For SnSiO4 (R-3m), we want to find the pressure at which the lattice parameter c comes to 28.22 Å, within 0.03 Å. We answer this with calculations using SevenNet-0 in SevenNet. We cannot choose any setting we like here. The only ones we can run are 0, 2, 4 and 8 GPa.

The search starts at 4 GPa, where the result is 28.03 Å. The value so far is too low. We know that pressure usually shortens the lattice parameters, so the next setting should lie on the side this points to. We try 2 GPa, which gives 28.21 Å. This is close enough to the target of 28.22 Å, so the search ends after two runs.